Pressure required for a given lattice parameter c of W4SeS7 (P3m1)

Calculations with PBE+D3(BJ) in VASP were used to establish at which pressure the lattice parameter c of W4SeS7 (P3m1) comes to 23.905 Å, with a tolerance of 0.030 Å. Of all conceivable settings, runs are possible only at 0, 0.5, 1 and 2 GPa.

The first setting tested was 0 GPa, giving 24.426 Å. It is known that pressure usually shortens the lattice parameters. Because the current value is too high, 1 GPa was chosen next, and it yielded 24.133 Å. From a straight line through the last two points, the target is expected at approximately 1.78 GPa, so the nearest available setting, 2 GPa, was used next, giving 23.898 Å. This lies within the tolerance, and the search was completed.